Finding the biaxial strain in the (0001) plane at which Zn3Hg3SeS5 (P3m1) reaches a target strain normal to the plane

To answer at which biaxial strain in the (0001) plane the strain normal to the plane of Zn3Hg3SeS5 (P3m1) reaches 1.0 % within 0.2 %, runs with Stillinger-Weber in LAMMPS 22 Jul 2025 are carried out. Only the settings -2, -1, +1 and +2 % were available for the runs.

A first run is made at +1 % and gives -0.9 %. It is known that a crystal that is stretched in a plane usually gets thinner across it. With the present value too low, the next run therefore uses -2 %, which yields 1.9 %. Drawing a straight line through the last two results puts the target at about -1.0 %, so the next run is at -1 %, the nearest setting available. It gives 1.0 %. With this value inside the tolerance, the search is complete after three runs.